Calculations with r2SCAN in GPAW are used to find, among 11 point defects in crystals that contain nitrogen, one whose maximum gap near the Fermi level is 4.6 eV within 0.1 eV. Candidates are taken one at a time. Values of the distance to the site's neighbours for all candidates, obtained in earlier calculations, are collected in the table below.

| candidate | crystal structure | defect | mean distance to neighbours (Å) |
|---|---|---|---|
| NaSnN | P6_3mc | 12.5% Sb | 2.142 |
| ScInN2 | P2/m | 16.7% Se | 2.740 |
| Al2B3N5 | Cm | 6.67% C | 1.548 |
| Si2GeN4 | Imma | O-doped, cell of 28 atoms | 2.020 |
| BN | wurtzite | 12.5% C | 1.590 |
| Si3N4 | I-43d | S-doped, cell of 28 atoms | 2.116 |
| B2PN | P-4m2 | Se-doped, cell of 32 atoms | 1.999 |
| Al3Ga3PN5 | P1 | 20% S | 2.368 |
| AlIn3N4 | Pm | Si-doped, cell of 32 atoms | 1.811 |
| Si3Ge3N8 | P31c | Sb-doped, cell of 28 atoms | 2.026 |
| LuYN2 | P-3m1 | 16.7% S | 2.746 |

The choice is guided by earlier results for point defects in crystals that contain nitrogen: within that group, those with a larger distance to the site's neighbours mostly show a smaller maximum gap near the Fermi level. First, Al3Ga3PN5 with 20% S is calculated, giving a maximum gap near the Fermi level of 2.0 eV. The value is too low. A crystal with a smaller distance to the site's neighbours is taken next, BN with 12.5% C (1.590 Å), and gives 4.6 eV. This crystal matches the target within the tolerance and is the one sought.